The goal is a substitution energy of 2.0 eV, with a tolerance of 0.1 eV, among 12 tin-doped crystals. We work through them one by one with SevenNet-0+D3(BJ) calculations in SevenNet. So before starting, here is the distance to the site's neighbours of each candidate, as found in earlier calculations.

```
candidate     crystal structure                                                              defect  mean distance to neighbours (Å)
MgAl2C2                   P-3m1                                          Sn-doped, cell of 30 atoms                           2.1723
CrSi2                    P6_422                                          Sn-doped, cell of 27 atoms                           2.6109
Bi3SbTe5Se                   P1                                          Sn-doped, cell of 30 atoms                           3.0861
MoSeS                      C2/m                                          Sn-doped, cell of 24 atoms                           2.5783
GaIn2Sb3                   Imm2                                          Sn-doped, cell of 30 atoms                           2.8772
Al6Sb2As3P                   Cm                                          Sn-doped, cell of 24 atoms                           2.6002
WMoTe2SeS                    Cm                                          Sn-doped, cell of 24 atoms                           2.8271
Sb4SeS5                      Cm                                          Sn-doped, cell of 30 atoms                           2.8502
Al3In2Sb2As3                R3m                                          Sn-doped, cell of 30 atoms                           2.7100
WS2                    P6_3/mmc                                          Sn-doped, cell of 24 atoms                           2.7455
MgO                   rock salt                                          Sn-doped, cell of 32 atoms                           2.3119
ScInCu2O4                 P-3m1  Sn-doped, −1% biaxial strain in the (0001) plane, cell of 32 atoms                           2.0916
```

For tin-doped crystals, the distance to the site's neighbours and the substitution energy have mostly moved in opposite directions in earlier results: a larger distance to the site's neighbours, a lower substitution energy. That tells us where to look next. First we calculate Sn-doped Bi3SbTe5Se. The result is -0.1 eV. We're under the target, so the next candidate should have a smaller distance to the site's neighbours. Sn-doped WS2 has 2.7455 Å, and it comes out at 2.0 eV. This result falls within the tolerance, which makes this crystal the one being looked for.